# Finding the biaxial strain in the (0001) plane at which Al2In3P5 (R3m) reaches a target minimum direct gap

Using PBE in VASP 6.6.1, I look for the biaxial strain in the (0001) plane at which Al2In3P5 (R3m) reaches a minimum direct gap of 1.189 eV, within 0.004 eV. I can run calculations only at the following settings: -1.2, 0, +1.2 and +2.4 %.

I start at 0 % and obtain 1.178 eV. This is too low. A single run does not tell me the direction, so I add a run at +1.2 % and get 1.126 eV. Since the last step went the wrong way, the next run is at −1.2 %. The result is 1.198 eV. The search ends without a match. Results for −1.2 % and 0 %, adjacent settings, fall on either side of 1.189 eV, and both are outside the tolerance. −1.2 % comes closest at 1.198 eV. Interpolating linearly between them, I estimate the target setting at about −0.7 %.